My aim is a crystal among 10 films with (0001) faces that contain cobalt with a density of states near the Fermi level of 1.360 states/eV per atom, give or take 0.040 states/eV per atom. I run PBE calculations in GPAW 26.7.0 for one candidate after another. For each candidate, the mean nearest-neighbour distance from earlier calculations is listed below.

| candidate | crystal structure | film | mean nearest-neighbour distance (Å) |
|---|---|---|---|
| Co3Cu2(0001) | – | 10 Å, Cu at the surface | 2.4781 |
| AlCo2Si2(0001) | P-3m1 | 13.9 Å | 2.3198 |
| Co2Ru(0001) | CdI2 type | 18.7 Å | 2.5107 |
| FeCo2(0001) | P-3m1 | 18.5 Å | 2.4945 |
| Ta2NbCo9(0001) | P-3m1 | 12.6 Å | 2.5213 |
| Co(0001) | P6_3/mmc | 14.1 Å | 2.4520 |
| Co2Ag(0001) | – | 7 Å, Co at the surface | 2.7223 |
| NbCo3(0001) | P6_3/mmc | 6.2 Å | 2.4954 |
| Co3Ir2(0001) | – | 10 Å, Ir at the surface | 2.4859 |
| Al2Co3(0001) | – | 10 Å, Al at the surface | 2.4779 |

Earlier results for films with (0001) faces that contain cobalt show that those with a larger mean nearest-neighbour distance mostly have a higher density of states near the Fermi level, and I used this to guide my choice. I started with FeCo2(0001). Its density of states near the Fermi level comes out as 1.191 states/eV per atom. The value is too low. So the next pick is Ta2NbCo9(0001), whose mean nearest-neighbour distance is larger, at 2.5213 Å. It gives 1.379 states/eV per atom. I therefore ended the search here, since this is the crystal I set out to find.